## Search among crystals that contain magnesium for a specified Debye temperature

Which of 9 crystals that contain magnesium has a Debye temperature of 243.80 K within 20.00 K? To answer this, candidates were calculated one after another using MACE-MPA-0 as implemented in MACE. The table below lists the candidates together with their mean atomic mass, which is known in advance.

\begin{tabular}{lr}
\hline
candidate & mean atomic mass (u) \\
\hline
MgZnAl2Ga2O8 (Imm2) & 29.4 \\
Mg3ZnO4 (R-3m) & 25.3 \\
MgZnAl4S8 (F-43m) & 32.4 \\
CsMg4As2P (P4/mmm) & 51.4 \\
Mg2ZnHgS4 (I-42m) & 55.4 \\
Mg3Te2Se (Imm2) & 67.8 \\
Mg2ZnCdS4 (Pm) & 44.3 \\
MgZnSe2 (R-3m) & 61.9 \\
LaMg2TaO6 (C2/m) & 46.4 \\
\hline
\end{tabular}

Earlier results for crystals that contain magnesium show that those with a higher mean atomic mass mostly have a lower Debye temperature, and this trend was used to guide the choice of candidates.

We began with MgZnAl4S8, obtaining a Debye temperature of 469.91 K. As the result exceeds the target, we turned to CsMg4As2P, whose mean atomic mass is higher (51.4 u). The calculated value is 230.79 K. This is the crystal sought, identified after two runs.